**LaOs4As12 (Im-3): volume per atom controlled by pressure**

To locate the pressure that brings the volume per atom of LaOs4As12 (Im-3) to 17.9 Å³ (tolerance 0.1 Å³), we carried out a series of PET-OMAD-S calculations with UPET. Calculations are available only at the following settings: 0, 3, 6 and 9 GPa.

We began at 0 GPa, which yields 18.3 Å³. It is known that pressure lowers the volume per atom. As the value so far was too high, the search moved to 3 GPa, where the result was 17.9 Å³. This agrees with the target of 17.9 Å³ within the tolerance, and the search ends after two runs.